# LiGa4Fe6 (R-3m): biaxial strain in the (0001) plane required for a given mean nearest-neighbour distance

Task: find the biaxial strain in the (0001) plane at which LiGa4Fe6 (R-3m) has a mean nearest-neighbour distance of 2.447 Å (tolerance 0.002 Å). Method: MACE-MPA-0, in MACE. The admissible settings are -4.5, -3, -1.5 and 0 %, and no others.

At 0 %, the first run gives 2.468 Å. The value so far is too high. Since stretching a crystal usually moves its atoms apart, the next setting is -3 %, on the side this indicates. It gives 2.447 Å. This is within the tolerance, and the search ends.